## Locating a chosen formation energy within crystals that contain vanadium

To find which of 12 crystals that contain vanadium has a formation energy of −0.5154 eV/atom within 0.0500 eV/atom, I calculated the candidates one by one with AM05 in Quantum ESPRESSO. Earlier calculations provide the volume per atom for each candidate, as listed in the following table.

```
candidate     structure  volume per atom (Å³)
NbVC2             P-6m2                  11.7
Sr2VReS6          Fm-3m                  20.1
VOsSb      half-Heusler                  18.1
Sr2VReO6          Fm-3m                  11.7
TaV2        cubic Laves                  14.6
VFeSb      half-Heusler                  15.5
Nb3VN4            P-6m2                   9.9
NbVC2              R-3m                   9.9
NbVN2             P-6m2                   9.5
VFeP       half-Heusler                  12.2
NbVMo2           P4/mmm                  15.2
NbVC               P3m1                  12.2
```

Among crystals that contain vanadium, a larger volume per atom has mostly gone with a higher formation energy in earlier results, and I chose candidates accordingly. For the first candidate, VOsSb, the calculation gives −0.0052 eV/atom. To bring the result down, I turned to NbVMo2, which has a smaller volume per atom of 15.2 Å³. Its result is −0.0837 eV/atom. Because this is too high, I picked NbVC next, with a smaller volume per atom (12.2 Å³). The calculation yields −0.4827 eV/atom. The search therefore ends here, with this crystal as the one sought.